Search over share of Ge replaced by C for a target transverse speed of sound of Ge (diamond)

Goal: a transverse speed of sound of 8.077 km/s (tolerance 0.400 km/s) for Ge (diamond), by adjusting the share of Ge replaced by C. Method: PET-OMAD-S in UPET 0.3.1. My runs are restricted to a fixed set of settings, namely 0, 37.5, 50, 87.5 and 100 %.

I began with a run at 0 %, which gave 2.731 km/s.

I started at the end of the available range and got a value that was too low. That leaves only the settings on one side, and I continued with 37.5 %, which gave 3.896 km/s.

I continued in the same direction to 87.5 %, since the previous step had not gone far enough. It gave 8.080 km/s.

The result lies within the tolerance of the target, so no further runs are needed.